The question here is at which pressure the volume per atom of In3Au3Sb2N2 (P4mm) reaches 20.498 Å³, within 0.040 Å³. We answer it with MACE-MPA-0 calculations in MACE 0.3.16. The set of settings that can be run is fixed to 0, 0.5, 1 and 2 GPa.

To begin, we calculate at 0 GPa. The result is 21.213 Å³. Running 1 GPa next gives 20.802 Å³. This setting was chosen because the value was too high and pressure lowers the volume per atom. Drawing a straight line through the last two points puts the target near 1.74 GPa. We run at 2 GPa, the closest setting we can use, and get 20.479 Å³. Since the value is within the tolerance, the workflow stops at this point.